The density of AlNiCu (Imma) should come to 7.04 g/cm³, within 0.01 g/cm³. I searched for the pressure that does this, using HSEsol in the unnamed code. We can only run it at 0, 1.5, 3, 4.5 and 6 GPa.

I began with a run at 0 GPa. It came out at 6.80 g/cm³. So far the value is too low. Since pressure raises the density, the next setting should be 1.5 GPa. It gives 6.87 g/cm³. A straight line through the last two runs reaches the target at about 5.1 GPa. The nearest available setting is 4.5 GPa. It gave 6.98 g/cm³. Drawing a straight line through the last two points gives about 6.1 GPa. The closest I could run was 6 GPa, which gave 7.04 g/cm³. This lies within the tolerance of the target. The search took four runs.